At which biaxial strain in its plane does the minimum direct gap of BiIO (single layer) come to 2.21 eV, within 0.01 eV? We determine this with r2SCAN in GPAW. The available settings are 0, +0.75, +1.5 and +2.25 %, and no others.

A first calculation at +2.25 % gives 2.04 eV. A first result below the target at the outermost setting leaves only one direction open. The search therefore turns to +1.5 % and finds 2.12 eV. From a linear estimate through the last two runs, the target lies at about +0.66 %. The closest setting we can use is +0.75 %, which gives 2.21 eV. The result meets the target within the tolerance, and the search stops after three runs.